The question here is which of 12 crystals that contain gallium has a formation energy of -0.255 eV/atom, within 0.050 eV/atom. The formation energy is calculated for one candidate at a time with PBEsol in VASP 6.6.1. The table below lists the mean nearest-neighbour distance of each candidate, taken from earlier calculations.

```
candidate    structure  mean nearest-neighbour distance (Å)
AlGaIn2As3P         Cm                                 2.47
Ga2In2BiAs3       P3m1                                 2.58
Ga2SeS          Pmn2_1                                 2.38
AlGa2InSb4          Cm                                 2.67
GaIn6As5N2         R3m                                 2.40
Al2Ga2As3P       P-4m2                                 2.43
Zr2GaBiTe2       P-4m2                                 2.95
Al2GaAs2N         P3m1                                 2.19
TaGaCu4O8        I-4m2                                 1.88
GaGeSbTe4        I-4m2                                 2.89
Y6AlGaN8          C2/m                                 2.31
GaAgO2            P3m1                                 1.93
```

Among crystals that contain gallium, a larger mean nearest-neighbour distance has mostly gone with a higher formation energy in earlier results, and the choice of candidates follows this.

1. Starting with Ga2In2BiAs3, the calculation gives -0.087 eV/atom.
2. Too high a result points to a smaller mean nearest-neighbour distance, and AlGaIn2As3P, at 2.47 Å, is calculated next, yielding -0.277 eV/atom.

Here the tolerance is met, and this crystal is the one that was looked for.